Task: among 12 point defects in crystals that contain aluminium, locate one whose substitution energy lies within 0.2 eV of 2.4 eV. Each candidate gets its own PET-OMat-S calculation in UPET. The table lists the change in volume per atom of every candidate, taken from earlier calculations.

| candidate | crystal structure | defect | change in volume (%) |
|---|---|---|---|
| MgAlGaO4 | Imma | Na-doped, cell of 28 atoms | 2.52 |
| Al3InSb3As | R3m | Hg-doped, cell of 32 atoms | -0.49 |
| AlN | rock salt | As-doped, cell of 54 atoms | 4.31 |
| Al4CuRu | I422 | Si-doped, cell of 24 atoms | -0.45 |
| Al2Ru | Fddd | Hg-doped, cell of 24 atoms | 2.19 |
| AlGa2As3 | Imm2 | Fe-doped, cell of 30 atoms | -0.54 |
| Ga3AlN4 | P-43m | Pb-doped, cell of 32 atoms | 3.70 |
| AlGa5As5P | Pm | Fe-doped, cell of 24 atoms | -0.86 |
| MnAlFe2 | Heusler | Mo-doped, cell of 32 atoms | 2.21 |
| Al4CoNiRu2 | R-3m | Mn-doped, cell of 32 atoms | -0.43 |
| Al2TeC | R3m | Cd-doped, cell of 64 atoms | 0.53 |
| BaAl9Fe2 | P6/mmm | Co-doped, cell of 24 atoms | -0.49 |

Earlier results for point defects in crystals that contain aluminium show that those with a larger change in volume per atom mostly have a higher substitution energy. This guides the choice of candidates. The calculation for Cd-doped Al2TeC, our first pick, gives 1.3 eV. That is too low, so we move to a crystal with a larger change in volume per atom: Hg-doped Al2Ru, at 2.19 %. It gives 2.3 eV. The result meets the target of 2.4 eV, so this crystal is the answer.